### Target mean nearest-neighbour distance of LaHg2 (P6/mmm): determination of the biaxial strain in the (0001) plane

At which biaxial strain in the (0001) plane does the mean nearest-neighbour distance of LaHg2 (P6/mmm) reach 3.025 Å, within 0.003 Å? Calculations with r2SCAN in the unnamed code answer this. The choice of setting is restricted to -3, -2, -1 and 0 %.

The first run, at 0 %, gives 3.071 Å. The value so far is too high. Since stretching a crystal usually moves its atoms apart, the next setting is −2 %, which gives 3.026 Å. The result is within the tolerance, so the search stops here, after two runs.